# The biaxial strain in the (11-20) plane at which Zn3Cd2S5 (R3m) reaches a target volume per atom

At which biaxial strain in the (11-20) plane does the volume per atom of Zn3Cd2S5 (R3m) come to 21.399 Å³, within 0.040 Å³? I answered this with calculations using Stillinger-Weber in LAMMPS. Only -3, -2, -1 and 0 % can be used as settings.

A first run at −3 % results in 20.910 Å³. At this point the result was too low. It is known that stretching a crystal usually gives it more volume, so the next run used −1 % and gave 21.407 Å³. This is within the tolerance of the target, so I stopped the search here. By interpolation between the runs, the value of exactly 21.399 Å³ corresponds to roughly −1.03 %.